Which of these 14 point defects in crystals that contain carbon has a change in volume per atom of 0.6 %, within 0.1 %? To find out, I calculate the change in volume per atom for one candidate at a time with MACE-MPA-0 in MACE 0.3.16.

Here is the distance to the site's neighbours of each candidate, as known from earlier calculations:

```
candidate,crystal structure,defect,mean distance to neighbours (Å)
HfTi2CN2,P3m1,25% V,2.135
Hf2Ti2CN3,P4/mmm,"O-doped, cell of 32 atoms",2.332
TaVC2,R-3m,"Ti-doped, cell of 28 atoms",2.178
TiNbAlC,P-3m1,12.5% Zn,2.992
CoCO3,R-3c,"Cu-doped, cell of 40 atoms",2.140
ZrHfC2,P4/mmm,"P-doped, cell of 32 atoms",2.483
Si3GeC2,I-4m2,"N-doped, cell of 30 atoms",1.954
LiB2C4,Cmmm,"Al-doped, cell of 28 atoms",2.034
Si5SnC6,P31m,"Ge-doped, cell of 36 atoms",2.006
Si3GeSnC3,Cm,8.33% P,2.118
Sc4C3,I-43d,"Y-doped, cell of 56 atoms",2.382
Hf3TaC4,P4/mmm,"Zr-doped, cell of 32 atoms",2.343
SiGe6C,P3m1,"Bi-doped, cell of 32 atoms",2.626
Zr2AlC,P6_3/mmc,"P-doped, cell of 32 atoms",2.459
```

Among point defects in crystals that contain carbon, a larger distance to the site's neighbours has mostly gone with a larger change in volume per atom in earlier results. That helped decide which candidate to try.

First came Cu-doped CoCO3. Its change in volume per atom came out at -0.5 %. Since the result is below the target, I moved to a larger distance to the site's neighbours and took Y-doped Sc4C3 (2.382 Å), which gave 0.8 %. A linear estimate from the last two results points to a distance to the site's neighbours of about 2.345 Å. I took Zr-doped Hf3TaC4, the nearest of those left with 2.343 Å, and got 1.1 %. Against the rule of thumb, Zr-doped Hf3TaC4 took the result further from the target. So the distance to the site's neighbours is only part of the picture, and the search continues. Since the result is above the target, I moved to a smaller distance to the site's neighbours and took Ti-doped TaVC2 (2.178 Å), which gave -0.9 %. A straight line through the last two results puts the target at a distance to the site's neighbours of about 2.302 Å. Of the candidates left, O-doped Hf2Ti2CN3 comes nearest, at 2.332 Å, and it gave 0.6 %. That matches the target of 0.6 % within the tolerance, so this is the crystal I was looking for. It took five runs to find it.